The question is at which biaxial strain in the (0001) plane the mean nearest-neighbour distance of WMoSe2S2 (P3m1) reaches 2.4791 Å, within 0.0007 Å, and GFN1-xTB calculations in tblite are used to find it. The calculations can only be done at -1, -0.5, 0, +0.5 and +1 %, not at values in between.

The search begins at -1 %, which gives 2.4689 Å. Because stretching a crystal usually moves its atoms apart, a result that is too low points toward -0.5 %. Running that setting gives 2.4723 Å. Drawing a straight line through the two most recent points puts the target near +0.50 %, so the next run is at +0.5 %, the closest setting available, and it yields 2.4795 Å. That meets the target within the tolerance, so we can stop here.